# Search over pressure for a target volume per atom in BaHf2PbO6 (P4/mmm)

We look for the pressure that gives BaHf2PbO6 (P4/mmm) a volume per atom of 13.57 Å³, to within 0.03 Å³, using PBEsol in VASP. The only settings we can calculate are 0, 2.5, 5 and 7.5 GPa.

We start at 2.5 GPa and get 13.91 Å³.

The value so far is too high. Since pressure lowers the volume per atom, the next run moves to 5 GPa, which gives 13.73 Å³.

The linear estimate from the last two runs points to 7.2 GPa. We run at 7.5 GPa, the closest setting we have, and get 13.56 Å³.

With 13.56 Å³ at 7.5 GPa, the 13.57 Å³ target is met after three runs.